We want the volume per atom of BAs (zinc blende) to come to 12.920 Å³, give or take 0.010 Å³, and we look for the strain along [110] under uniaxial stress that does this. Each run is a GFN1-xTB calculation in tblite. Our choice is restricted to -2.25, -1.5, -0.75 and 0 %, because these are the only settings at which a run can be done.

The first run, at -2.25 %, gives 12.859 Å³. So far the result is too low. We know that stretching a crystal usually gives it more volume, and this tells us which side to move to. The next setting is -0.75 %, and it gives 12.992 Å³. The linear estimate from the two latest results is about -1.56 %. The closest setting to that is -1.5 %, which gives 12.926 Å³. This is close enough to 12.920 Å³, so the search is complete after three runs.